For LuNi2B2C (I4/mmm), the biaxial strain in the (110) plane is varied until the in-plane stress is within 0.400 GPa of 2.267 GPa. The runs use r2SCAN in VASP. The available settings are limited to -1, -0.5, +0.5 and +1 %.

At -0.5 %, the first calculation gives -2.133 GPa.
The next run uses +1 % and gives 4.153 GPa. It was chosen because the value so far is too low and more stretching needs more tensile stress.
The last two runs define a straight line that meets the target at about +0.55 %. Running at the nearest available setting, +0.5 %, gives 2.094 GPa.
The value falls inside the tolerance, which ends the search.